# Selection among crystals of space group Pm that contain selenium by minimum optical phonon frequency

We search 12 crystals of space group Pm that contain selenium for a minimum optical phonon frequency of 43.4 cm⁻¹, allowing a tolerance of 3.0 cm⁻¹. Each candidate is treated individually with VASP at the PBE+D3(BJ) level.

The following table gives the bulk modulus of the candidates, taken from previous calculations.

| candidate | bulk modulus (GPa) |
|---|---|
| PtSnSe2S2 | 45.7 |
| Al4Se3S | 31.1 |
| GaIn3Se4 | 28.0 |
| Mo4TeSe7 | 54.2 |
| GaIn3TeSe3 | 26.8 |
| HfPtSe2S2 | 41.8 |
| Zr3HfSe6S2 | 36.9 |
| PtSnSeS3 | 44.4 |
| TiPtSe2S2 | 45.8 |
| W2Mo2SeS7 | 62.5 |
| HfSnSe2S2 | 33.3 |
| WMoSe2S2 | 61.3 |

Among crystals of space group Pm that contain selenium, previous calculations indicate that a higher bulk modulus generally accompanies a higher minimum optical phonon frequency, and the selection is made accordingly.

The first candidate is PtSnSe2S2, with a calculated minimum optical phonon frequency of 91.7 cm⁻¹.

The value lies above the target. The next candidate, GaIn3TeSe3, has a lower bulk modulus of 26.8 GPa and gives 38.2 cm⁻¹.

A straight line through the last two results places the target at a bulk modulus of about 28.6 GPa. Among the remaining candidates, GaIn3Se4 (28.0 GPa) comes closest and gives 41.4 cm⁻¹.

With this result, the desired crystal has been found after three runs in total.